**Searching crystals that contain gallium for a target volume per atom**

One candidate at a time, r2SCAN calculations in the unnamed code give the volume per atom of 12 crystals that contain gallium, with the aim of reaching 13.682 Å³ within 0.600 Å³. The table below gives the known mean atomic mass of each candidate.

```
candidate  structure  mean atomic mass (u)
ScGa2BN4        P3m1                 31.41
AlGa3InN5        R3m                 42.10
AlGa3P2N2         Cm                 40.76
LiGa2Rh      Heusler                 62.32
Ga3In2N5         R3m                 50.88
Ga2O3           R-3c                 37.49
Na2Ga         I4/mcm                 38.57
YGa3N4            Cm                 44.26
GaInSe3     P6_3/mmc                 84.29
LuAl2GaO6     P4/mmm                 39.47
Ti2GaN           R3m                 44.87
Ga3AlN4         R-3m                 36.52
```

In earlier results for crystals that contain gallium, a larger volume per atom is mostly found together with a higher mean atomic mass. This helps in picking the next candidate.

GaInSe3 is calculated first. Its volume per atom is 24.885 Å³. This is above the target, and Ga3In2N5 is chosen next for its lower mean atomic mass of 50.88 u. It yields 13.022 Å³. This is below the target, and LiGa2Rh is chosen next for its higher mean atomic mass of 62.32 u. It yields 13.548 Å³. This matches the target of 13.682 Å³, so the search stops with this crystal.